**Matching a wanted ionisation energy within films that contain arsenic**

To find which of 10 films that contain arsenic reaches an ionisation energy of 4.663 eV (within 0.030 eV), I ran PW91 in SIESTA 5.4.2 on one candidate after another. The structures were relaxed beforehand with PBE, not with the method used for these values.

The table below lists the band gap of every candidate, as known from earlier calculations.

```
candidate	crystal structure	film	band gap (eV)
TiTl2As2S6(10-10)	P-3	17.2 Å	1.1
AlInSbAs(11-20)	R3m	8.7 Å	1.0
AlGaInAs3(010)	–	10 Å, As at the surface	0.9
Ga3AsP2(110)	–	12 Å, As at the surface	1.1
AlGaAsN(11-20)	P3m1	7.2 Å	0.5
Al5Ga5In5Sb6As9(010)	–	10 Å, Sb at the surface	0.3
InAs(110)	zinc blende	10.9 Å	0.7
CaZn2As2(10-11)	P-3m1	12.9 Å	0.9
Hf3As2S3(10-10)	P-62m	6.2 Å	0.2
AlGa2As3(010)	Imm2	18.3 Å	1.0
```

Earlier results for films that contain arsenic suggest that the ionisation energy is mostly higher when the band gap is larger. That guided my choice.

I began with Hf3As2S3(10-10). Its ionisation energy comes out at 3.399 eV. That is too low. The next candidate has a larger band gap. It is AlInSbAs(11-20), at 1.0 eV, and it gives 4.812 eV. This is too high, so a crystal with a smaller band gap is next: CaZn2As2(10-11), with 0.9 eV. It gives 4.668 eV. So this is the crystal I was looking for.